**Finding a crystal with a target maximum zone-centre phonon frequency without LO shift among crystals that contain silicon**

We search 11 crystals that contain silicon for a maximum zone-centre phonon frequency without LO shift of 499.85 cm⁻¹, within 30.00 cm⁻¹, and calculate the maximum zone-centre phonon frequency without LO shift for one candidate at a time with r2SCAN in the unnamed code. Before the search, we collect the known mean atomic mass of every candidate in a table.

```
candidate         structure  mean atomic mass (u)
Cd2SiSnP4               I-4                 61.94
SiO2                 P3_221                 20.03
SiGe2Sn3               P3m1                 88.25
SiC                  P6_3mc                 20.05
BaSiO3     cubic perovskite                 42.68
SiO2                 C222_1                 20.03
TiSiC2                P-4m2                 24.99
SiGeO4                F-43m                 27.45
TaSiC2                P-4m2                 58.26
SiGeO4               I4_1md                 27.45
HfSiC2                P-4m2                 57.65
```

Earlier results show a trend for crystals that contain silicon. When their mean atomic mass is higher, their maximum zone-centre phonon frequency without LO shift is mostly lower, so I let this guide the choice.

The search opens with HfSiC2, which gives 763.30 cm⁻¹. Since the last value is too high, the next candidate is SiGe2Sn3, with a higher mean atomic mass of 88.25 u. We obtain 339.21 cm⁻¹. The value falls short of the target. We therefore try Cd2SiSnP4, which has a lower mean atomic mass of 61.94 u, and obtain 455.20 cm⁻¹. We fit a straight line to the last two results and obtain a mean atomic mass of about 51.81 u for the target. The closest remaining candidate, TaSiC2 with 58.26 u, gives 727.60 cm⁻¹. For the target of 499.85 cm⁻¹, the rule and the results so far narrow the mean atomic mass to the range between 58.26 u and 61.94 u. None of the remaining candidates lies in that range, so the search finds no crystal. Cd2SiSnP4's value of 455.20 cm⁻¹ is the closest I obtain.